This search targets a volume per atom of 23.86 Å³ (within 0.05 Å³) for GaInP2 (P3m1) by varying the biaxial strain in the (0001) plane. All runs use GFN1-xTB in tblite. For this question I was limited to -1.5, -0.75, 0, +0.75 and +1.5 %.

My first run, at 0 %, gives 24.11 Å³. At this point my result was too high. It is known that stretching a crystal usually gives it more volume, so the next setting I chose was -1.5 %, and it yielded 23.60 Å³. Following a straight line through the last two runs, the target should lie near -0.74 %. The nearest available setting, -0.75 %, gives 23.86 Å³. This matches the target of 23.86 Å³ within the tolerance, so I stopped the search after three runs.